# Determination of the pressure at which SrTi2SnO6 (P4/mmm) attains a prescribed lattice parameter a

The following question is considered: at which pressure is a lattice parameter a of 3.84 Å obtained for SrTi2SnO6 (P4/mmm), within 0.01 Å? It is answered by calculations with PBEsol in VASP. The settings open to calculation are restricted to 0, 2, 4 and 8 GPa.

A value of 3.90 Å results from the first run, at 0 GPa.

Because the current result is too high and pressure usually shortens the lattice parameters, the search proceeds to 4 GPa. The value found there is 3.87 Å.

A straight line drawn through the last two points meets the target at about 8.0 GPa. The next run is carried out at the nearest available setting, 8 GPa, with the result 3.85 Å.

The deviation from the target of 3.84 Å is within the tolerance, so the search stops here, after three runs in all.